At what biaxial strain in the (001) plane does the in-plane stress of SiGe2C (P-4m2) reach -3.543 GPa, within 0.400 GPa? Calculations with PET-MAD-S 1.6 in UPET are used to answer this. The settings open to calculation are restricted to -2, -1, +1 and +2 %.

A first run at -1 % gives -1.803 GPa. The value so far is too high. Since more stretching needs more tensile stress, the next setting is -2 %, which gives -3.698 GPa. The result meets the target within the tolerance, and the search stops here, after two runs. Exactly -3.543 GPa would correspond, on interpolation between the runs, to about -1.92 %.